## The biaxial strain in the (0001) plane that gives InCu2Ag3 (P-6m2) a chosen density

Runs with PW91 in SIESTA 5.4.2 search for the biaxial strain in the (0001) plane that brings the density of InCu2Ag3 (P-6m2) to 8.998 g/cm³, within 0.030 g/cm³. The available settings are -1.5, 0, +1.5 and +3 %, and nothing in between can be run.

Run one: −1.5 %, giving 9.494 g/cm³. The value so far is too high. Since stretching a crystal usually lowers its density, the next setting is +1.5 %. It gives 9.132 g/cm³.

A straight line through the last two runs reaches the target near +2.6 %. The nearest available setting is +3 %, which gives 8.982 g/cm³. Here the search ends, since the result is within the tolerance.